**Finding a wanted band gap among crystals of space group C2/c**

Which of 11 crystals of space group C2/c has a band gap of 0.927 eV, within 0.200 eV? To answer this, the band gap is computed with PBE, using CP2K 2026.2, for one candidate at a time. The atomic positions and cell shapes were optimized in advance with another method, PBEsol. The mean atomic mass of each candidate is already known and is listed in the table below.

```
candidate    mean atomic mass (u)
ZnAg2C4S4N4                 34.23
VNiPt                      101.57
CaC2                        21.37
Cd2As3I                     96.08
Ti2CrN3                     31.63
LiVO3                       21.18
Ca2TeO5                     35.97
SrC2N2O2                    24.52
SrC2S2N2                    29.11
MgH2SO5                     15.38
ScTaO4                      48.32
```

The choice is guided by earlier results for crystals of space group C2/c, in which a higher mean atomic mass was mostly accompanied by a smaller band gap.

The first candidate is VNiPt, whose band gap comes out as 0.000 eV. Because the last result is too low, the search moves to a crystal with a lower mean atomic mass, namely Cd2As3I (96.08 u). The result is 0.821 eV. That result is within the tolerance, so this is the crystal that was sought.